Our target is a mean nearest-neighbour distance of 2.65 Å for LuNiSb (half-Heusler), with a tolerance of 0.01 Å. The quantity to vary is the pressure. Calculations are done with PET-OMAD-S in UPET. The allowed settings are 0, 2, 4 and 8 GPa, and no others.

Start with a run at 0 GPa. This gives 2.69 Å. The value so far is too high. We know that pressure usually brings the atoms closer together. This tells us which side to search. The next setting is 2 GPa, and it gives 2.67 Å.

The linear estimate is 4.0 GPa. Of the available settings, 4 GPa is nearest. It yields 2.65 Å. The result agrees with the target 2.65 Å within the tolerance. We stop after three runs.